Which of these 13 crystals that contain arsenic has an elastic constant C44 of 54 GPa, within 1 GPa? We calculate the elastic constant C44 for one candidate at a time, using PET-OMat-S in UPET 0.3.1. Earlier calculations give us the mean nearest-neighbour distance of every candidate, listed here:

```
candidate,mean nearest-neighbour distance (Å)
AlInAs2 (R3m),2.5282
ScAs (rock salt),2.7456
In5SbAs4 (I-4m2),2.7074
AlGa2AsP2 (P3m1),2.3969
LaMnBiAs (I4/mmm),2.8939
CoRuAs (P4/nmm),2.3610
Ga3As2P (P3m1),2.4353
AlGa2As3 (P3m1),2.4860
MgCuAsBr (P4/mmm),2.6227
Ba2CuAuAs2 (P-6m2),2.8859
NiRhBiAs (P3m1),2.5686
Al5SbAs3P (R3m),2.4719
Ga2AsP (P-4m2),2.4295
```

We can use a trend seen in earlier results for crystals that contain arsenic. Those with a larger mean nearest-neighbour distance mostly have a lower elastic constant C44, which tells us where to look.

Our first candidate, NiRhBiAs, gives 28 GPa.

Since the result is too low, the next candidate should have a smaller mean nearest-neighbour distance. We take CoRuAs (2.3610 Å) and get 66 GPa.

If we draw a straight line through the last two results, the target falls at a mean nearest-neighbour distance of about 2.4266 Å. The closest remaining candidate is Ga2AsP (2.4295 Å), which gives 54 GPa.

This is the one we were after, with the target of 54 GPa met, and the search ends after three runs.